At which pressure does the mean nearest-neighbour distance of Sr2HfSnO6 (C2/m) reach 2.1306 Å, within 0.0020 Å? Calculations with PBEsol in VASP answer this. A run can be set up at 0, 4, 8 and 12 GPa, but not at any other setting.

Starting at 0 GPa, the calculation gives 2.1479 Å.

So far the result is too high. It is known that pressure usually brings the atoms closer together. This points to 8 GPa as the next setting, which gives 2.1168 Å.

A straight line through the last two runs reaches the target at about 4.5 GPa. The nearest available setting is 4 GPa, which gives 2.1315 Å.

This result is close enough to the target, so no further run is needed.